The aim is to find the share of S replaced by Se that brings the mean nearest-neighbour distance of PbS (rock salt) to 3.088 Å, to within 0.005 Å. Each run is a calculation with PBE in VASP. Calculations are available only at 0, 25, 50, 75 and 100 %.

At 25 %, the first calculation gives 3.034 Å. As the value falls short of the target and the direction is not yet known, the next run is at 75 %. It gives 3.086 Å. The result is within the tolerance, and with that the search is complete after two runs.